### Which of the crystals that contain silicon has the wanted effective electron mass

Which of 12 crystals that contain silicon has an effective electron mass of 0.40 mₑ, within 0.02 mₑ? To find out, we calculate the effective electron mass with HSE06 in VASP 6.6.1 for one candidate after another.

Earlier calculations give the minimum direct gap for every candidate, as shown in the following table.

```
candidate           minimum direct gap (eV)
ZnSiN2 (R-3m)                          4.38
Cd2SiSnP4 (I-4)                        2.02
CdAgAuSiSe4 (I-4)                      0.99
LiCdAgSiSe4 (I-4)                      2.29
La2MgSiO6 (R-3)                        5.78
Ti2SiGeO8 (I-4m2)                      4.45
Si3Ge3N8 (C2)                          4.81
Li2HgSiSe4 (I-42m)                     2.33
SiO2 (C222_1)                          7.42
Cd4SiGeO8 (P2/m)                       2.43
Ag2HgSiTe3S (Cm)                       1.12
Ag2HgSiTe3O (Cm)                       1.33
```

In earlier results for crystals that contain silicon, the effective electron mass was mostly larger when the minimum direct gap was larger. The next candidate is chosen with this in mind.

The search begins with Cd4SiGeO8, and the result is 0.23 mₑ. Too low. Moving to a larger minimum direct gap, the search takes ZnSiN2, at 4.38 eV, which returns 0.41 mₑ. This crystal is the one the search was for. It took two runs to find it.